The share of S replaced by O at which BaS (rock salt) reaches a chosen mean nearest-neighbour distance

The task is to find the share of S replaced by O at which BaS (rock salt) has a mean nearest-neighbour distance of 3.084 Å, to within 0.020 Å. The mean nearest-neighbour distance is calculated with PET-OMAD-S in UPET. Runs are possible at 0, 25, 50, 75 and 100 % and at no other setting.

We start at 0 %. The result is 3.173 Å.

Next comes 50 %, which gives 3.004 Å. It is chosen because the first run, made at the extreme setting, gave a value that was too high, so only settings on the opposite side are left to try.

A straight line through the last two runs reaches the target at about 26 %. The nearest available setting is 25 %, which gives 3.097 Å.

The search is therefore complete after three runs, with the result within the tolerance.